We look for the biaxial strain in the (11-20) plane that brings the strain normal to the plane of HfTi2N3 (P-3m1) to -1.1 % (tolerance 0.1 %), using MACE-MPA-0 in MACE. Runs are possible only at -1.6, -0.8, +0.8 and +1.6 %.

At +0.8 %, the first result is -0.5 %. Because a crystal that is stretched in a plane usually gets thinner across it, a value that is too high calls for a step toward +1.6 %. That run yields -1.1 %. This meets the target of -1.1 % within the tolerance, and the search stops.